## Worked exercise: setting the mean nearest-neighbour distance of ZnTe (P6_422) through the biaxial strain in the (10-10) plane

Using HSE06 in VASP 6.6.1, we searched for the biaxial strain in the (10-10) plane at which the mean nearest-neighbour distance of ZnTe (P6_422) equalled 2.6598 Å within 0.0030 Å. The available settings were -3, -2, -1 and 0 %, and no calculations were made between or beyond them.

The search started with a run at -1 %, which gave 2.6816 Å. Given a value that was too high, and given that stretching a crystal usually moves its atoms apart, the search moved to -3 %. The calculation returned 2.6520 Å.

The results at -3 % and -1 % enclosed the target, so -2 % was chosen next. This gave 2.6666 Å. Between -3 % and -2 % there were no further settings to try. The target, 2.6598 Å, lay between their results, and both missed it by more than the tolerance. The closest result was 2.6666 Å, from -2 %. A linear interpolation reached the target at about -2.5 %.

Each of the runs above appears in the table below, listed in the order of calculation.

| strain (%) | mean nearest-neighbour distance (Å) |
|---|---|
| -1 | 2.6816 |
| -3 | 2.6520 |
| -2 | 2.6666 |